Band gap across crystals of space group R-3: locating a match

The search covers 8 crystals of space group R-3. Goal: a band gap of 5.31 eV, within 0.07 eV. Each candidate is run separately with HSEsol in the unnamed code. Structures come from an earlier relaxation with PBEsol.

Candidates with their known mean atomic mass:

| candidate | mean atomic mass (u) |
|---|---|
| Al2O3 | 20.4 |
| MgTiO3 | 24.0 |
| ScGa3O6 | 35.0 |
| CdTiO3 | 41.7 |
| In2O3 | 55.5 |
| Ba2TaBiO6 | 76.1 |
| TiZnO3 | 32.2 |
| Ga2O3 | 37.5 |

Earlier results for crystals of space group R-3 show that a higher mean atomic mass mostly goes with a smaller band gap. This guides the choice. CdTiO3 comes first, with a band gap of 4.60 eV. Below target, so TiZnO3 is chosen for its lower mean atomic mass of 32.2 u. It yields 4.73 eV. To bring the value up, the next candidate has a lower mean atomic mass: MgTiO3 (24.0 u). It returns 5.27 eV. This is the crystal that was looked for.